Calculations with PBEsol in VASP serve to determine the biaxial strain in the (110) plane at which MgO (rock salt) reaches a density of 3.452 g/cm³, within 0.010 g/cm³. The accessible settings are limited to 0, +1.2, +2.4 and +3.6 %, and no intermediate values can be run.

At 0 %, the first run gives 3.588 g/cm³.

At this stage the value is too high. Given that stretching a crystal usually lowers its density, +2.4 % is the setting to try next, and it gives 3.452 g/cm³.

Here the result falls within the tolerance, which concludes the search.